### Adjusting the pressure to reach a set maximum zone-centre phonon frequency without LO shift in Mg2Sn (antifluorite)

The pressure at which the maximum zone-centre phonon frequency without LO shift of Mg2Sn (antifluorite) attains 217.6 cm⁻¹, within 1.0 cm⁻¹, was located by means of PBE calculations in GPAW. Runs are available at 0, 1, 2 and 3 GPa and at no other settings.

The first calculation, at 0 GPa, gave 209.4 cm⁻¹. The result at the limiting setting was too low, which left a single direction open for the search. The value obtained with 1 GPa was 217.1 cm⁻¹. With this value inside the tolerance, the search was concluded.